This search looks for the biaxial strain in the (001) plane at which CdAg2 (I4/mmm) reaches a mean nearest-neighbour distance of 2.8400 Å, within 0.0010 Å. I ran the calculations with vdW-DF-cx in SIESTA. My runs are restricted to a fixed set of settings, namely -1.5, -0.75, 0, +0.75 and +1.5 %.

The first run, at 0 %, gave 2.8504 Å. At this point the result is too high. I know that stretching a crystal usually moves its atoms apart, so the next setting to try is −0.75 %. It gave 2.8436 Å. I continued in the same direction to −1.5 %, since the previous step had not gone far enough. It gave 2.8394 Å. The result lies within the tolerance of the target, so no further runs are needed.

The following table gives each run I performed, in the order in which it was done.

```
strain (%)  mean nearest-neighbour distance (Å)
0                                        2.8504
−0.75                                    2.8436
−1.5                                     2.8394
```